At which strain along [110] under uniaxial stress does ZnAlCd (P4mm) have a mean nearest-neighbour distance of 2.6353 Å, within 0.0007 Å? Calculations with LDA in SIESTA provide the answer. We cannot choose the setting freely, because runs are possible only at -3, -2, -1 and 0 %.

The first run, at 0 %, gives 2.6385 Å. As stretching a crystal usually moves its atoms apart, and the present value is too high, the search moves towards -2 %. With this setting we obtain 2.6318 Å. Drawing a straight line through the last two results, we expect the target near -1.0 %. We run the closest available setting, -1 %, and obtain 2.6352 Å. This result is close enough to the target of 2.6353 Å, and the search stops after three runs.